Target: a minimum direct gap of 3.725 eV (within 0.020 eV) for KLaZrTiO6 (I-4). The biaxial strain in the (001) plane is varied and each setting is calculated with HSE03 in VASP 6.6.1. Structures used here come from an earlier relaxation with r2SCAN. Calculations are available only at -1.5, 0, +1.5 and +3 %.

The first run, at +3 %, gives 3.596 eV.

A value below the target at the end of the range leaves only one direction open. The run with 0 % comes next and gives 3.859 eV.

The last two results, joined by a straight line, point to about +1.5 %. At +1.5 %, the nearest setting, the result is 3.722 eV.

The result meets the target of 3.725 eV within the tolerance. The search is complete.